Tuning the minimum direct gap of Al3Ga3Bi2Sb3As (Cm) through the pressure

Calculations with PBE in GPAW are used to find the pressure at which Al3Ga3Bi2Sb3As (Cm) has a minimum direct gap of 0.507 eV, to within 0.020 eV. At settings other than 1.5, 3, 4.5 and 6 GPa, no runs could be done.

A first run at 3 GPa results in 0.336 eV. Too low so far, and with only one run the direction is not known. A second run at 1.5 GPa gives 0.161 eV.

From a straight line through the last two runs, the target should be reached near 4.5 GPa. The run at 4.5 GPa, the nearest available setting, gives 0.494 eV. This is within the tolerance, so the search ended after three runs.